The question is which biaxial strain in the (001) plane brings the density of Ti2CuAg (P4mm) to 7.127 g/cm³ within 0.006 g/cm³. It is answered by runs with r2SCAN in the unnamed code. Runs are possible only at -0.75, 0, +0.75 and +1.5 %.

The first run is at 0 % and gives 7.168 g/cm³. So far the value is too high. It is known that stretching a crystal usually lowers its density. This points to +1.5 % as the next setting. The result is 7.086 g/cm³. By a straight line through the last two results, the target lies at about +0.75 %. The nearest setting available is +0.75 %. There the result is 7.129 g/cm³. This meets the target of 7.127 g/cm³. The search took three runs.